For Mg4CdO5 (Immm), we need the share of Mg replaced by Ca at which its density comes to 4.53 g/cm³ within 0.02 g/cm³. We find it with PBEsol runs in Quantum ESPRESSO. Runs can only be done at 0, 25, 50, 75 and 100 %.

The first run, at 100 %, gives 4.37 g/cm³. Because the first run already sat at one end of the range and came out too low, the search can only move to one side. With 50 %, the result is 4.52 g/cm³. That is close enough to the target of 4.53 g/cm³, and the search stops here.